Calculations with PBEsol in VASP are used to find the share of Te replaced by Se that brings the volume per atom of ZnCd3Te3S (Amm2) to 27.327 Å³ within 0.200 Å³. Only the following settings can be evaluated: 0, 33.3, 66.7 and 100 %.

A first calculation at 33.3 % yields 28.648 Å³. The result lies above the target. To establish the direction, a second run is carried out at 100 %, which yields 25.810 Å³. From a straight line through the previous two points, the target should be reached at roughly 64 %. The next run, at 66.7 %, gives 27.207 Å³. The result agrees with the target of 27.327 Å³ within the tolerance, so no further runs are needed.